## Searching crystals of four elements for a target maximum zone-centre phonon frequency without LO shift

The search covers 14 crystals of four elements. The goal is a maximum zone-centre phonon frequency without LO shift of 445 cm⁻¹ within 10 cm⁻¹, calculated for each candidate in turn with GFN1-xTB in tblite.

Previous calculations supply the volume per atom of all candidates, listed below.

```
candidate    structure  volume per atom (Å³)
Al7As2P3N2        Imm2                 18.47
AlGaIn4P6         P3m1                 24.74
HfTi5C2N2           C2                 11.72
ScGa3In4N8          Pm                 13.73
AlIn2As2P5         R3m                 21.96
GaB3P2N2         P-6m2                 13.54
Al3Ga3P5N         Pmm2                 20.33
In3BAs2P2         Pmm2                 22.74
Al5GaAs5P           Cm                 21.92
AlGa4As3P2       I-4m2                 22.88
Si2Ge3Sn2C         R3m                 21.90
Al2In3As3P2        R3m                 24.49
TaWMo2Se8         Pmm2                 19.07
In4SbAsP2         Amm2                 28.65
```

Earlier results for crystals of four elements show that a larger volume per atom mostly goes with a lower maximum zone-centre phonon frequency without LO shift. We use this to choose the next candidate. The first candidate is AlGaIn4P6, and its maximum zone-centre phonon frequency without LO shift comes out as 384 cm⁻¹. That is too low, so the next candidate has a smaller volume per atom: AlGa4As3P2, with 22.88 Å³. It gives 352 cm⁻¹. AlGa4As3P2 goes against the rule of thumb and takes the value further from the target. Clearly the volume per atom alone does not decide, and you carry on. Since the value falls short of the target, Al3Ga3P5N comes next, with a smaller volume per atom of 20.33 Å³. It gives 426 cm⁻¹. A linear estimate from the last two results points to a volume per atom near 19.68 Å³. The closest remaining candidate is TaWMo2Se8 (19.07 Å³), which yields 298 cm⁻¹. Contrary to the rule, TaWMo2Se8 moves away from the target. So the volume per atom is only part of the picture, and the search goes on. Since the value falls short of the target, ScGa3In4N8 comes next, with a smaller volume per atom of 13.73 Å³. It gives 563 cm⁻¹. Too high, so you choose Al7As2P3N2, whose volume per atom is larger at 18.47 Å³. The calculation gives 438 cm⁻¹. That matches the target of 445 cm⁻¹, and the search ends after six runs.